Which of 13 crystals that contain germanium has a density of 6.370 g/cm³, within 0.300 g/cm³? Calculations with PBE in GPAW 26.7.0 answer this, one candidate at a time. Each candidate's mean atomic mass is known beforehand, as the following table shows.

```
candidate             mean atomic mass (u)
MgGeAsP (I2_12_12_1)                    51
ZrRu3Si2Ge2 (Pm)                        74
Ge7Sn3C2 (Cm)                           74
TaWGe2 (P4/mmm)                        128
Sc2GeTe2S2 (Imm2)                       69
Ta3Ge (Pm-3n)                          154
TaW2Si5Ge (Cm)                          85
Si2Ge3Pb2C (Fmm2)                       88
SiGe4Sn3 (P3m1)                         84
Ge3Sn (R3m)                             84
TaSiGe2 (P3m1)                          89
ZnGeO3 (C2/c)                           37
Si2Ge3C5 (Cm)                           33
```

The candidates are chosen with a rule drawn from earlier results for crystals that contain germanium, in which those with a higher mean atomic mass have mostly shown a higher density.

1. The first candidate is Ge7Sn3C2, whose density comes out as 5.556 g/cm³.
2. Since the result falls short of the target, we turn to a higher mean atomic mass and take Ge3Sn, with 84 u, which gives 5.184 g/cm³.
3. That Ge3Sn moves the result away from the target runs against the rule of thumb and indicates that more than the mean atomic mass is involved. The search continues from here. Since the result falls short of the target, we turn to a higher mean atomic mass and take Si2Ge3Pb2C, with 88 u, which gives 6.194 g/cm³.

This is the crystal that was sought, and the search ends here.